## The density of states near the Fermi level of Ba6InAg (P-6m2) as a function of pressure

Goal: a density of states near the Fermi level of 1.407 states/eV per atom for Ba6InAg (P-6m2), within 0.004 states/eV per atom, by choice of pressure. The runs are done with PBE+SOC in the unnamed plane-wave code. The geometries used here come from earlier relaxations with PBEsol. Only the settings 0, 0.5, 1 and 1.5 GPa are available for runs.

We start at 0 GPa and obtain 1.437 states/eV per atom. The first result, taken at an end of the range, was too high. This leaves only one direction open. Running with 0.5 GPa gives 1.407 states/eV per atom. This meets the target of 1.407 states/eV per atom within the tolerance, and the search stops.